The goal here is to find, among 12 crystals that contain nitrogen, one with a density of 7.687 g/cm³, within 0.200 g/cm³. Candidates were calculated one after another with PET-OMAD-S in UPET.

Below are the candidates with their mean atomic mass, a property known in advance.

\begin{tabular}{lrr}
\hline
candidate & structure & mean atomic mass (u) \\
\hline
TaNb4CN4 & Amm2 & 62.1 \\
Al2GaInN4 & P-42m & 36.8 \\
YIn2N3 & P-3m1 & 60.1 \\
ZrTiTa2N4 & Pmm2 & 69.6 \\
Sc2HfN3 & Immm & 51.7 \\
HfTiN2 & P4/nmm & 63.6 \\
Ta3NbCN3 & Cm & 86.2 \\
InB2AsN2 & Cm & 39.9 \\
YAl2In3N6 & Cm & 47.6 \\
ZrHfN2 & R-3m & 74.4 \\
GaInN2 & Cm & 53.1 \\
WMo3N2 & Imm2 & 83.3 \\
\hline
\end{tabular}

The choice is guided by earlier results for crystals that contain nitrogen. In these, crystals with a higher mean atomic mass mostly also have a higher density.

The first candidate is WMo3N2, whose density comes out at 11.620 g/cm³. Since the value is too high, the next candidate should have a lower mean atomic mass. That is YIn2N3, at 60.1 u, and it yields 7.605 g/cm³. This crystal meets the target of 7.687 g/cm³ and is the one we wanted. The search took two runs.